Crystals of space group I-4: locating a crystal with a chosen elastic constant C11

We look among 11 crystals of space group I-4 for one with an elastic constant C11 of 101.48 GPa, within 5.00 GPa. The elastic constant C11 is calculated for one candidate at a time, with MACE-MPA-0 in MACE 0.3.16. Earlier calculations give the formation energy of each candidate:

| candidate | formation energy (eV/atom) |
|---|---|
| AlGa4Sb5 | -0.17 |
| Cu4SiGeO8 | -1.27 |
| Ga5SbP4 | -0.36 |
| Be2SiSnP4 | -0.31 |
| ZnCu2SnO4 | -1.06 |
| LiAgB2O4 | -1.93 |
| SiSnSe4 | -0.39 |
| Cu4SiSnO8 | -1.20 |
| AlIn4SbP4 | -0.26 |
| LaScNb2O8 | -3.16 |
| LiAgB2Se4 | -0.31 |

In earlier results for crystals of space group I-4, a lower elastic constant C11 mostly comes with a higher formation energy. Candidates are chosen with this in mind.

We start with LaScNb2O8. It gives 206.65 GPa. This is too high, so a crystal with a higher formation energy is next: LiAgB2O4, with -1.93 eV/atom. It gives 301.46 GPa. The value for LiAgB2O4 moved away from the target. Thus formation energy is not the only factor. We go on. Since the value is too high, we try AlGa4Sb5. Its formation energy of -0.17 eV/atom is higher. The result is 78.15 GPa. The last two results suggest, by a linear estimate, a formation energy of about -0.35 eV/atom. Ga5SbP4 is closest among those left, at -0.36 eV/atom. It yields 122.47 GPa. A straight line through the last two results puts the target at a formation energy of about -0.27 eV/atom. Of the remaining candidates, AlIn4SbP4 comes nearest, at -0.26 eV/atom. It gives 101.52 GPa. This crystal matches the target of 101.48 GPa. No further candidates are needed.